To establish the biaxial strain in the (001) plane at which the density of GaAs (zinc blende) equaled 5.100 g/cm³ to within 0.010 g/cm³, a series of GFN1-xTB calculations was run in tblite. Only the settings -2, -1, 0, +1 and +2 % were available for the calculations.

At 0 %, the initial run resulted in 4.986 g/cm³. It is known that stretching a crystal usually lowers its density. As the current value was too low, -2 % was tried next and yielded 5.094 g/cm³. The target of 5.100 g/cm³ was thus met within the tolerance, and no further runs were made.